The question addressed here was at which shear strain between [001] and [110] the mean nearest-neighbour distance of CoAg2Sn (P4/nmm) would equal 2.6611 Å to within 0.0010 Å. It was answered with PET-OMAD-S calculations in UPET. The grid of settings comprised 0, +1.2, +2.4 and +3.6 % only.

The initial setting was +1.2 %, giving 2.6756 Å.
The result exceeded the target. With only one point available, the direction of change was unknown, and a further run at 0 % gave 2.6825 Å.
According to a linear estimate based on the last two runs, the target lay at about +3.7 %. The next run was therefore made at +3.6 %, giving 2.6615 Å.
This agreed with the target of 2.6611 Å within the tolerance, and no more runs were needed after three runs.